## Screening films with (0001) faces for a chosen electron affinity

In this section I try to find which of 10 films with (0001) faces has an electron affinity of 2.90 eV to within 0.08 eV, calculating the electron affinity of one candidate after another with r2SCAN in the unnamed plane-wave code.

The table below gives the band gap for each candidate, taken from earlier calculations.

```
candidate,crystal structure,film,band gap (eV)
SiO2(0001),P3_221,5.4 Å,4.3
GaInO3(0001),R-3,18.8 Å,2.3
In2O3(0001),R-3c,7.3 Å,2.1
LiNbO3(0001),R-3,18.9 Å,4.4
MgGeO3(0001),R-3,13.9 Å,4.6
GeO2(0001),P3_221,19.0 Å,4.2
InCu3O2(0001),R-3m,6.5 Å,1.0
Sn3N4(0001),P6_3/m,6.9 Å,0.6
InMo3Te3(0001),P6_3/m,9.2 Å,0.2
TiZnO3(0001),R-3,9.2 Å,3.6
```

Since earlier results for films with (0001) faces show that a larger band gap generally comes with a smaller electron affinity, this was used as a guide in the search.

The first candidate is Sn3N4(0001), whose electron affinity comes out as 5.44 eV.

The result is too high, which points to a larger band gap. The next candidate is therefore GeO2(0001), with a band gap of 4.2 eV, and it gives 4.53 eV.

Because the last result is too high, LiNbO3(0001) was taken next, as its band gap of 4.4 eV is larger, and the calculation gives 2.57 eV.

Because the last result is too low, SiO2(0001) was taken next, as its band gap of 4.3 eV is smaller, and the calculation gives 4.32 eV.

Because none of the untried candidates has a band gap between 4.3 eV and 4.4 eV, which is where the results and the search rule place the wanted crystal, we stopped after four runs. The closest value belonged to LiNbO3(0001), namely 2.57 eV.